For Mn4N (Pm-3m), the biaxial strain in the (111) plane that gives an in-plane stress of −11.3 GPa within 0.9 GPa is determined with PET-OMat-S, using UPET. Runs are restricted to -2.4, -1.2, +1.2 and +2.4 %.

The first run, at +2.4 %, gives 6.0 GPa. The value obtained so far is too high. Since more stretching needs more tensile stress, −1.2 % was run next, and −5.1 GPa was obtained.

From a straight line through the two most recent results, the target is expected near −3.2 %. At −2.4 %, the closest available setting, −11.3 GPa is obtained. This is within the tolerance, and the search ends after three runs.

The runs are summarized in the following table in order of execution.

```
strain (%)	in-plane stress (GPa)
2.4	6.0
-1.2	-5.1
-2.4	-11.3
```